Among 8 crystals that contain fluorine, the aim is to find one whose elastic constant C33 equals 57 GPa to within 7 GPa. Candidates are calculated one after another with PBE+D3(BJ) in the unnamed plane-wave code.

The mean nearest-neighbour distance of the candidates, as obtained in earlier calculations, is summarised in the following table.

\begin{tabular}{lrr}
\hline
candidate & structure & mean nearest-neighbour distance (Å) \\
\hline
PF5 & I4/m & 1.62 \\
BiF5 & I4/m & 2.02 \\
NbF5 & I4/m & 1.90 \\
Au2BrF & I4\_1md & 2.19 \\
Sc2Br3F3 & R3 & 2.28 \\
AsF5 & I4/m & 1.75 \\
TaF5 & I4/m & 1.91 \\
KYI2F2 & R3m & 2.64 \\
\hline
\end{tabular}

Within crystals that contain fluorine, earlier results link a larger mean nearest-neighbour distance to a smaller value of elastic constant C33 in most cases. The candidates are chosen accordingly. The first candidate is KYI2F2, with an elastic constant C33 of 42 GPa. Too low a value calls for a smaller mean nearest-neighbour distance, so Sc2Br3F3 (2.28 Å) follows. It gives 18 GPa. The result for Sc2Br3F3 moved away from the target, against the rule of thumb, so the mean nearest-neighbour distance does not account for everything. The search continues. Because the result is too low, Au2BrF is calculated next. Its mean nearest-neighbour distance of 2.19 Å is smaller, and it yields 59 GPa. This crystal matches the target 57 GPa, so the search stops here after three runs.